Searching among crystals of three elements for a wanted transverse speed of sound

The task is to find, among 11 crystals of three elements, one whose transverse speed of sound is 2.7 km/s, within 0.1 km/s. Candidates are calculated one after another with MACE-MPA-0 in MACE 0.3.16. For each candidate, the volume per atom from earlier calculations is listed here.

| candidate | volume per atom (Å³) |
|---|---|
| CoNiRu (I4mm) | 12.018 |
| Sc3InN (Pm-3m) | 17.930 |
| CoNi4Si10 (R-3m) | 13.339 |
| In2SbP (P-4m2) | 31.189 |
| Hf4WC5 (R-3m) | 12.052 |
| MgSnS3 (Cm) | 22.658 |
| Al8P7N (R3m) | 19.433 |
| Li6CdCl8 (Fm-3m) | 19.084 |
| K4SeS4 (P-43m) | 31.819 |
| ZrTi3N4 (Pm-3m) | 10.397 |
| Mn2ZnAl (P4/mmm) | 13.363 |

For crystals of three elements, earlier results show that the transverse speed of sound is mostly lower where the volume per atom is larger. We let this guide the search. The calculation for Mn2ZnAl, our first candidate, gives a transverse speed of sound of 3.4 km/s. The value is above the target. A larger volume per atom is therefore sought, and Li6CdCl8 (19.084 Å³) is calculated next, giving 2.7 km/s. The result is close enough to 2.7 km/s, so we have found the crystal we were after.